This search goes through 13 crystals that contain lead to find one with an effective hole mass of 0.274 mₑ, within 0.060 mₑ. Candidates are calculated one by one with rev-vdW-DF2, using VASP. Before choosing, we collect what is already known. Earlier calculations provide the band gap for each candidate:

| candidate | band gap (eV) |
|---|---|
| PbO (Cmce) | 1.7 |
| SnPb3Br8 (P-6m2) | 2.3 |
| SnPbNF (Amm2) | 0.5 |
| PbTe (Cmcm) | 0.6 |
| GeSnPb2S4 (Pm) | 0.7 |
| ZnPb2O3 (P4mm) | 1.5 |
| Ag2PbSbI (P3m1) | 0.4 |
| SnPbTeS (Pmn2_1) | 0.3 |
| MgPbO2 (P4/nmm) | 1.8 |
| NbInPb2O6 (Pmm2) | 2.3 |
| SnPbTeSe (Pmn2_1) | 0.6 |
| CdPbSeS (R3m) | 0.7 |
| SnPb2O3 (P2_1/m) | 0.5 |

For crystals that contain lead, earlier results give a useful rule: when the band gap is larger, the effective hole mass is mostly larger too. The choice below follows this rule.

The first candidate is PbO. Its effective hole mass comes out as 2.674 mₑ.

The value exceeds the target, so a crystal with a smaller band gap comes next. For SnPbTeS, with 0.3 eV, the result is 0.127 mₑ.

Linear estimate from the last two results: band gap about 0.4 eV. The nearest remaining candidate, Ag2PbSbI at 0.4 eV, gives 0.279 mₑ.

This result is within the tolerance, so this is the crystal being sought.